We ask at which biaxial strain in the (001) plane the band gap of AlGaCu2O4 (Imm2) reaches 1.494 eV, within 0.010 eV, and answer with PBEsol calculations in Quantum ESPRESSO 7.5. We restrict the search to -1, -0.5, 0, +0.5 and +1 %, since these are the only settings at which a run is possible.

A first calculation at +0.5 % gives 1.399 eV.

The result is below the target. To find the direction, we run at -0.5 % as well, and obtain 1.495 eV. This result meets the target within the tolerance, and the search ends.